The share of Ca replaced by Sr at which the lattice parameter c of Ca2ZnN2 (I4/mmm) reaches 12.695 Å, within 0.010 Å, was sought by calculations at the PET-OMAD-S level with UPET 0.3.1. Runs are available at 0, 25, 50, 75 and 100 % only.

The first run, at 75 %, gave 12.626 Å. With the value below the target and only one run available, a second point was required. At 50 %, 12.592 Å was obtained. The last step led away from the target. Accordingly, the next calculation was performed at 100 %, on the other side, yielding 12.694 Å. This lies within the tolerance, and the search is ended.